We want to find, among 13 films that contain carbon, one whose work function is 5.0 eV to within 0.1 eV. Each candidate is calculated in turn with PBEsol in VASP 6.6.1. For each candidate, the mean nearest-neighbour distance is known from earlier work, and the table below summarises it.

```
candidate       crystal structure                    film  mean nearest-neighbour distance (Å)
Hf4CN(100)                   Cmmm                  11.3 Å                                2.214
TiTa2W2C5(110)             I4/mmm                   8.8 Å                                2.086
Si3GeC2(100)                I-4m2                   8.2 Å                                1.951
ZrWC(11-20)                  P3m1                   6.2 Å                                2.092
Hf3C2N(010)                  Immm                   6.8 Å                                2.231
TaNbC2(11-20)               P-6m2                   4.5 Å                                2.096
TiSi3C4(11-20)               P3m1                   4.7 Å                                1.841
ZrSiC2(11-20)                P3m1                   8.3 Å                                1.966
HfNb2CN2(010)                Imm2                   8.8 Å                                2.149
CN(010)                         –  11 Å, C at the surface                                1.410
Sr2AuC(001)                  Cmcm                  10.0 Å                                2.659
SiC2(11-20)                 P-3m1                   8.7 Å                                1.606
ZrVC2(001)                      –   9 Å, V at the surface                                2.060
```

To pick candidates, we rely on what earlier results for films that contain carbon show: those with a larger mean nearest-neighbour distance mostly have a smaller work function.

The search begins with ZrSiC2(11-20), at 4.0 eV. Below target. A candidate with a smaller mean nearest-neighbour distance is taken: SiC2(11-20), mean nearest-neighbour distance = 1.606 Å, giving 4.9 eV. With this result the search is complete, as this crystal is the one we set out to find.